## Finding the pressure that gives HfTi3O8 (C222) the band gap we want

We want the pressure at which the band gap of HfTi3O8 (C222) reaches 2.18 eV, within 0.01 eV, and we find it with PBEsol calculations in SIESTA. The settings we can actually compute are 0, 4, 8, 12 and 16 GPa, and that is the full list.

At 0 GPa, our first calculation gives 2.26 eV. Starting at an end of the range, we get a value that is too high. That leaves one direction to search in. 8 GPa comes next and gives 2.18 eV. This one lands close enough to 2.18 eV, inside the tolerance, and the search ends.